**Search over biaxial strain in the (001) plane for a chosen in-plane stress in HfP2S6 (Fdd2)**

For HfP2S6 (Fdd2), the biaxial strain in the (001) plane giving an in-plane stress of 0.149 GPa within 0.020 GPa is sought by calculation (PBEsol, VASP). Settings that can be run are limited to -1, -0.5, +0.5 and +1 %.

At -0.5 % the first run gives -0.083 GPa. So far the value is too low. The next run uses +1 %, chosen because more stretching needs more tensile stress. It gives 0.159 GPa. That meets the target 0.149 GPa within tolerance. Search stopped after two runs. The interpolated setting for exactly 0.149 GPa is about +0.938 %.